For MgTe (P6_3mc), the task is to tune the strain along [11-20] under uniaxial stress until the band gap is 3.12 eV, within 0.01 eV. Each setting is calculated with r2SCAN+D3(BJ) in GPAW. We did not relax the structures with the same method. They had been relaxed with PBEsol before these calculations. The calculations can be done at 0, +1, +2 and +3 % and at no other settings.

Our first calculation was done at 0 %. It gives 3.20 eV. The first run already used the setting at the end of the range, and its value came out too high. Only settings on one side remain, so the next run used +2 %, which gave 3.12 eV. This result is inside the tolerance, so the search is complete.